Among 16 crystals of two elements, we look for one with a minimum direct gap of 1.32 eV, within 0.20 eV, calculating each candidate separately with r2SCAN in the unnamed plane-wave code. These calculations start from structures that had already been relaxed with PBEsol.

The candidates and their known values of the mean atomic mass are given below.

| candidate | structure | mean atomic mass (u) |
|---|---|---|
| AlSb | zinc blende | 74 |
| InSe | Pnnm | 97 |
| ZrO2 | P2_1/c | 41 |
| In2Se3 | P6_1 | 93 |
| Ga2O3 | C2/m | 37 |
| Ag2O | Pn-3m | 77 |
| Al2Se3 | P6_1 | 58 |
| Hf3N4 | I-43d | 84 |
| HfO2 | I4/m | 70 |
| In7Te10 | R32 | 122 |
| Si3N4 | P31c | 20 |
| Si3N4 | I-43d | 20 |
| Sn3N4 | P6_3/m | 59 |
| GaN | zinc blende | 42 |
| Sc2O3 | Ia-3 | 28 |
| Si3Ge | Cm | 39 |

The choice here is guided by earlier results for crystals of two elements: a higher mean atomic mass mostly comes with a smaller minimum direct gap.

Calculating Ga2O3 first gives a minimum direct gap of 3.00 eV. Since the value is too high, we turn to AlSb, with a higher mean atomic mass of 74 u. The result is 2.12 eV. A linear estimate based on the last two results points to a mean atomic mass of about 108 u, and InSe, the nearest remaining candidate at 97 u, yields 1.51 eV. This crystal is the one that was looked for, and the search ends here.